### Finding a target elastic constant C44 among crystals of two elements

I am searching 11 crystals of two elements for an elastic constant C44 of 26 GPa, within 4 GPa, calculating one candidate at a time with MACE-MPA-0 in MACE.

Earlier calculations give the following mean nearest-neighbour distances for the candidates:

```json
[
  {"candidate": "HfFe", "structure": "WC type", "mean nearest-neighbour distance (Å)": 2.665},
  {"candidate": "Re3P", "structure": "I-42m", "mean nearest-neighbour distance (Å)": 2.404},
  {"candidate": "PdSb", "structure": "NiAs type", "mean nearest-neighbour distance (Å)": 2.788},
  {"candidate": "FeCo6", "structure": "R-3m", "mean nearest-neighbour distance (Å)": 2.487},
  {"candidate": "In4Ag3", "structure": "I4/mmm", "mean nearest-neighbour distance (Å)": 3.047},
  {"candidate": "Nb5C6", "structure": "P6_3/mcm", "mean nearest-neighbour distance (Å)": 2.212},
  {"candidate": "IrO2", "structure": "Pa-3", "mean nearest-neighbour distance (Å)": 2.029},
  {"candidate": "K3Sr", "structure": "Cu3Au type", "mean nearest-neighbour distance (Å)": 4.590},
  {"candidate": "LiHg", "structure": "CsCl type", "mean nearest-neighbour distance (Å)": 2.885},
  {"candidate": "MoSn2", "structure": "P6_422", "mean nearest-neighbour distance (Å)": 2.880},
  {"candidate": "Al2Co", "structure": "CdI2 type", "mean nearest-neighbour distance (Å)": 2.435}
]
```

I go by a trend among crystals of two elements: a larger mean nearest-neighbour distance usually comes with a lower elastic constant C44. Candidate 1 is IrO2. Result: 129 GPa. The result is above the target, so I picked LiHg, with a larger mean nearest-neighbour distance of 2.885 Å. Result: 27 GPa. LiHg meets the target with 27 GPa, after two runs.